# Search among films that contain silicon for a given work function

Task: among 14 films that contain silicon, find one with a work function of 3.99 eV (tolerance 0.07 eV). Method: PBEsol, in VASP, one candidate per run.

For each candidate, the mean nearest-neighbour distance is already available from earlier calculations:

| candidate | crystal structure | film | mean nearest-neighbour distance (Å) |
|---|---|---|---|
| CoSi2(111) | – | 9 Å, Si at the surface | 2.29 |
| YTaSi2(010) | Pmc2_1 | 15.9 Å | 2.57 |
| V3Co2RuSi3(100) | Imm2 | 7.7 Å | 2.27 |
| ZrWSi(010) | Ima2 | 9.4 Å | 2.56 |
| NiRuSi2(001) | P2_1 | 9.1 Å | 2.35 |
| CoPdSi2(001) | P2_1 | 9.2 Å | 2.33 |
| TiSiGe(010) | Fdd2 | 10.8 Å | 2.57 |
| W3Si4Ge2(010) | Fmm2 | 13.8 Å | 2.55 |
| HfTiSi2(100) | Pmn2_1 | 5.5 Å | 2.48 |
| Mg6SiGe2(001) | Immm | 6.7 Å | 2.72 |
| TiSi(100) | – | 13 Å, Si at the surface | 2.45 |
| NiSi(010) | Pmmn | 11.4 Å | 2.31 |
| CoNiMoSi3(11-20) | R3m | 3.8 Å | 2.28 |
| NiIrRuSi6(100) | Imm2 | 7.8 Å | 2.35 |

Among films that contain silicon, a larger mean nearest-neighbour distance has mostly gone with a smaller work function in earlier results. The choice of candidate follows this trend.

1. First candidate: W3Si4Ge2(010), with a work function of 4.41 eV.
2. Too high, so a crystal with a larger mean nearest-neighbour distance is next: TiSiGe(010), with mean nearest-neighbour distance 2.57 Å. It gives 4.00 eV.

The target is 3.99 eV, and this crystal meets it. Total: two runs.